**Search for a volume per atom target among crystals of three elements**

Which of the 12 crystals of three elements has a volume per atom of 17.9 Å³, to within 0.4 Å³? Calculations with PBE in VASP answer this, taking one candidate at a time.

The following table gives the known mean atomic mass of all candidates.

```
candidate,structure,mean atomic mass (u)
PrCo8P5,Pmmn,54.80
ZrPtGe,half-Heusler,119.64
V2Ni3Sb4,P6_3/mmc,85.00
PbZrO3,cubic perovskite,69.28
SmCo4P2,P4_2/mnm,64.01
CuScO2,P4/mmm,35.12
Ti4MoC5,R-3m,34.75
Al2In5Sb7,R3m,105.74
HfVB2,P6_3/mmc,62.76
Cr2MoSn6,C222,101.36
V5CoSb3,P6_3/mcm,75.44
Fe10Bi4As,R-3m,97.95
```

The choice is guided by earlier results for crystals of three elements, in which a higher mean atomic mass was mostly accompanied by a larger volume per atom.

Ti4MoC5 is calculated first. Its volume per atom is 10.2 Å³. Since the value lies below the target, PbZrO3 is chosen for its higher mean atomic mass of 69.28 u. It yields 14.7 Å³. A straight line through the last two results puts the target at a mean atomic mass of about 93.83 u. Of the crystals left, Fe10Bi4As comes nearest, with 97.95 u, and gives 18.1 Å³. The tolerance is met, and this crystal is the one looked for. The search took three runs.